## A set band gap sought among crystals that contain aluminium

Calculations with PBEsol in Quantum ESPRESSO were run on 11 crystals that contain aluminium, one at a time, to find one whose band gap reached 1.77 eV within 0.07 eV. The calculations started from structures already relaxed with r2SCAN.

The mean atomic mass of each candidate was already known:

```
candidate              mean atomic mass (u)
Al2In4B2Sb3As5 (Amm2)                 79.67
Al2O3 (C2/m)                          20.39
AlGaIn8Sb10 (Cm)                     111.64
NbAl3 (I4/mmm)                        43.46
Al4In2As3P3 (Cm)                      54.60
LaTa2AlSe8 (C2)                       96.63
AlIn3Sb2N2 (Cmm2)                     80.37
AlInAsP (Pmn2_1)                      61.92
GaAlAs2 (P3m1)                        61.64
Al3InO6 (Pm)                          29.18
AlInP2 (R3m)                          50.94
```

Previous results for crystals that contain aluminium had shown that the band gap was mostly smaller where the mean atomic mass was higher. This was used to pick candidates.

The search began with Al2In4B2Sb3As5. Result: 0.00 eV.

Below target, so the search went to NbAl3, whose mean atomic mass of 43.46 u is lower. Result: 0.00 eV.

Result too low. Moved to a lower mean atomic mass with Al2O3 (20.39 u): 4.64 eV.

A linear estimate gave a mean atomic mass of about 34.66 u for the target. Among the remaining crystals, Al3InO6 (29.18 u) came nearest. It gave 1.73 eV.

Its result lay within the tolerance, so this was the crystal looked for. The search ended after four runs.